## A computational search of films with (11-20) faces for a specified electron affinity

Which of 16 films with (11-20) faces has an electron affinity of 3.998 eV, within 0.100 eV? We calculate the electron affinity one candidate at a time with PBE in SIESTA. For each candidate, the band gap is known from earlier calculations and is listed below.

| candidate | crystal structure | film | band gap (eV) |
|---|---|---|---|
| NaSbSeS(11-20) | R3m | 10.2 Å | 1.1 |
| Si2GeSn(11-20) | R3m | 8.2 Å, H-capped | 1.2 |
| NaBeAs(11-20) | P6_3/mmc | 7.6 Å | 1.6 |
| AlB2SbP2(11-20) | P3m1 | 7.2 Å | 0.4 |
| Hg5Te2Se2S(11-20) | R3m | 6.8 Å | 1.1 |
| GaBAs2(11-20) | P3m1 | 9.3 Å | 0.8 |
| Al2AsP(11-20) | R3m | 17.9 Å | 1.0 |
| LaLuO3(11-20) | – | 8 Å, La at the surface | 3.1 |
| MgZnO2(11-20) | R-3m | 9.1 Å | 1.1 |
| Ge3Sn(11-20) | R3m | 6.4 Å, H-capped | 1.1 |
| NaYO2(11-20) | R-3m | 5.1 Å | 2.1 |
| Al4SbAs3(11-20) | R3m | 10.4 Å | 0.6 |
| Al2O3(11-20) | R3m | 10.6 Å | 3.2 |
| Ga2SbAs(11-20) | P3m1 | 6.3 Å | 0.6 |
| InBP2(11-20) | R3m | 7.4 Å | 0.6 |
| SiGe(11-20) | R-3m | 4.0 Å, H-capped | 2.1 |

Earlier results for films with (11-20) faces show that a larger band gap mostly goes with a smaller electron affinity, which guides the choice of candidates.

The first candidate is Ge3Sn(11-20), with an electron affinity of 3.522 eV. The value is too low. Next comes GaBAs2(11-20), with a smaller band gap of 0.8 eV, giving 3.996 eV. After two runs, this crystal is identified as the one sought.